The pressure required for a chosen mean nearest-neighbour distance in GeSe (rock salt)

We wish to determine the pressure for which GeSe (rock salt) has a mean nearest-neighbour distance of 2.7831 Å, allowing a tolerance of 0.0030 Å. Each trial is a calculation with r2SCAN, carried out in the unnamed code. Runs may be carried out at 0, 1, 2 and 4 GPa, and at no other settings.

A first calculation at 0 GPa gives a value of 2.8097 Å.

As the value found so far is too high and pressure usually brings the atoms closer together, the search continues with 2 GPa. The result at this setting is 2.7817 Å.

The target of 2.7831 Å is reached at 2 GPa, where the value is 2.7817 Å. The search took two runs in total.